Among 9 crystals that contain zirconium, we look for a band gap of 0.82 eV, allowing a tolerance of 0.20 eV. The band gap is computed with PBEsol in the unnamed plane-wave code, one candidate at a time. The following table gives the mean atomic mass, which is known for all candidates.

\begin{tabular}{lrr}
\hline
candidate & structure & mean atomic mass (u) \\
\hline
ZrO2 & Pca2\_1 & 41.07 \\
ZrSi2 & P6/mmm & 49.13 \\
ZrNBr & Pmmn & 61.71 \\
Zr3S2 & R32 & 67.56 \\
ZrO3 & P2\_1/m & 34.81 \\
Li2ZrO3 & C2/c & 25.52 \\
ZrP & P6\_3/mmc & 61.10 \\
ZrCl2 & R3m & 54.04 \\
BaZrNbInO6 & F-43m & 53.23 \\
\hline
\end{tabular}

For crystals that contain zirconium, earlier results indicate that the band gap is mostly smaller when the mean atomic mass is higher. The search makes use of this. The search begins with ZrO3. Its band gap is 3.49 eV. The value exceeds the target, so we turn to a higher mean atomic mass and calculate ZrCl2 (54.04 u), which yields 0.93 eV. With this result, the crystal sought has been found, after two runs in total.